This section follows a search for the pressure that gives NaLiSn4Cl10 (I422) a volume per atom of 22.07 Å³, within 0.20 Å³, the volume per atom being calculated with PET-MAD-S 1.6 in UPET. The search is confined to the settings 0, 2, 4 and 6 GPa, since these are the only ones at which a run can be made.

We begin at 0 GPa, where the calculation gives 26.27 Å³. It is known that pressure lowers the volume per atom. With the current value too high, this fixes the side on which the search must continue, and the run with 2 GPa returned 24.02 Å³. Taking the last two results as lying on a straight line gives an estimate of about 3.7 GPa for the target. The closest setting available is 4 GPa, where the calculation gives 22.68 Å³. The change was in the right direction but fell short, and a run at 6 GPa, further along, gives 21.72 Å³. With 4 GPa and 6 GPa adjacent among the available settings and their results lying on opposite sides of 22.07 Å³, no setting remains that could satisfy the tolerance. The nearest result, 21.72 Å³, comes from 6 GPa. A linear estimate between the two suggests that the target would be met at about 5.3 GPa.